### Locating a target electron affinity among sheets that contain sulfur

Using rSCAN in VASP, candidates from 13 sheets that contain sulfur are calculated one after another to find an electron affinity of 3.82 eV, within 0.06 eV. All calculations start from structures previously relaxed with PBE+D3(BJ). From earlier calculations, the band gaps of the candidates are as follows.

| candidate | form | band gap (eV) |
|---|---|---|
| WSeS | 2 layers | 1.179 |
| Zr2Hf3S10 | 2 layers | 1.353 |
| Bi4Te2Se3S | 2 layers | 0.616 |
| PtSnS4 | 3 layers | 1.093 |
| ZrSnS4 | 2 layers | 0.505 |
| Sn2Se3S | single layer | 1.038 |
| GaS | turned 180°, S over S | 2.550 |
| SnS2 | 2 layers | 1.744 |
| WS2 | single layer | 2.032 |
| GaInSeS | single layer | 1.766 |
| ZrS2 | parallel, S over S | 1.295 |
| MoS2 | single layer | 1.883 |
| In2SeS | 2 layers | 1.604 |

Earlier results for sheets that contain sulfur show that those with a larger band gap mostly have a smaller electron affinity, and this guides the choice. First in line is Zr2Hf3S10, whose electron affinity is 5.36 eV. Too high. Next comes WS2, whose band gap is larger, at 2.032 eV, and its result is 3.91 eV. The value lies above the target, so the search turns to a larger band gap and takes GaS, at 2.550 eV. This gives 3.85 eV. Its value matches the target of 3.82 eV within the tolerance, so the search ends here.